Using HSEsol in VASP, we look through 11 crystals of three elements one by one for a minimum direct gap of 1.378 eV, within 0.100 eV. Structures were not relaxed in these runs but taken from a prior relaxation with PBE.

The following table lists the candidates together with their mean atomic mass, known beforehand.

```
candidate	structure	mean atomic mass (u)
Ga2SbP	P-4m2	73.0
VAlFe2	Heusler	47.4
CaTi2O5	Pmmn	27.0
Mg4SnN4	P-43m	30.2
SnPbP2	R3m	97.0
BaSnF6	R-3	46.3
Sc2InN3	I4/mmm	41.1
Mg4TiN4	P-43m	22.3
GaInN2	R3m	53.1
MgSnO2	P4/nmm	43.8
Ge3SnO8	C2/m	38.7
```

In earlier work on crystals of three elements, the minimum direct gap has generally been smaller where the mean atomic mass is higher, so we pick candidates with that in mind.

1. The first candidate is Ge3SnO8, and its minimum direct gap comes out as 2.621 eV.
2. Since the value is too high, a crystal with a higher mean atomic mass comes next. That is GaInN2, at 53.1 u, and it yields 1.063 eV.
3. The linear estimate from the last two results is a mean atomic mass of about 50.2 u. The closest remaining candidate is VAlFe2, at 47.4 u, which gives 1.341 eV.

That makes this the crystal we were after, and the search is complete.